## Tuning the density of states near the Fermi level of AlMoB (Cmcm) by thickness of a film with (001) faces

This section reports on a search for the thickness of a film with (001) faces at which AlMoB (Cmcm) attains a density of states near the Fermi level of 0.68 states/eV per atom, with a tolerance of 0.01 states/eV per atom. All runs use PBEsol in GPAW. It should be noted that results can be obtained only at 6.2, 7.7, 9.3 and 10.8 Å.

The initial run was made at 7.7 Å and produced 0.50 states/eV per atom. The value falls short of the target, but from one run it cannot be told which way to go. A second calculation at 6.2 Å was carried out for this reason and yielded 0.68 states/eV per atom. The search is therefore complete, having required two runs in total.